We search for the pressure that brings the minimum direct gap of Cs2LiYCl6 (Fm-3m) to 4.60 eV, allowing 0.01 eV, using LDA in PySCF. Structures used here come from earlier relaxations with PBE. The available runs cover 0, 1.5, 3 and 6 GPa and no other settings.

Starting from 0 GPa, the calculation returns 4.67 eV.

Run one was made at the edge of the available settings. Its value was too high, which leaves settings on one side only. Setting 3 GPa comes next and gives 4.60 eV.

The result is close enough to 4.60 eV, and no further runs are needed.